Tuning the band gap of ScAl3O6 (Cm) through the biaxial strain in the (100) plane

The question was at which biaxial strain in the (100) plane the band gap of ScAl3O6 (Cm) reached 4.70 eV, within 0.01 eV. We answered it with r2SCAN calculations in VASP 6.6.1. Runs were possible only at 0, +1.2, +2.4 and +3.6 %.

We started at 0 %. The result was 4.74 eV.

The first run sat at the edge of the available settings, and its value came out too high. That left one side to search. +1.2 % came next and gave 4.70 eV. The target was 4.70 eV, and this result fell within the tolerance. The search ended.